**Screening crystals of two elements for a given maximum zone-centre phonon frequency without LO shift**

We searched 9 crystals of two elements for one with a maximum zone-centre phonon frequency without LO shift of 223 cm⁻¹, to within 20 cm⁻¹. Candidates were calculated one after the other with BEEF-vdW in VASP.

The table below gives the volume per atom for each candidate, as obtained in earlier calculations.

```
candidate             volume per atom (Å³)
CoN (zinc blende)                    9.747
CrNi4 (I4/m)                        11.003
Ti3Cu (Pm-3n)                       15.673
In2Rh (antifluorite)                22.285
VSe (WC type)                       15.757
TiNi3 (Cu3Au type)                  11.890
Li2O (antifluorite)                  8.255
Au3Pt (Cu3Au type)                  17.879
TiCu3 (Cu3Au type)                  13.831
```

In earlier results for crystals of two elements, the volume per atom and the maximum zone-centre phonon frequency without LO shift mostly move in opposite directions, so that a larger volume per atom goes with a lower maximum zone-centre phonon frequency without LO shift. We use this to pick candidates.

1. For the first candidate, TiNi3, the calculation yields a maximum zone-centre phonon frequency without LO shift of 266 cm⁻¹.
2. This is too high, so the next candidate should have a larger volume per atom. We chose TiCu3, with a volume per atom of 13.831 Å³, which gives 221 cm⁻¹.

The search is complete: this is the crystal being looked for.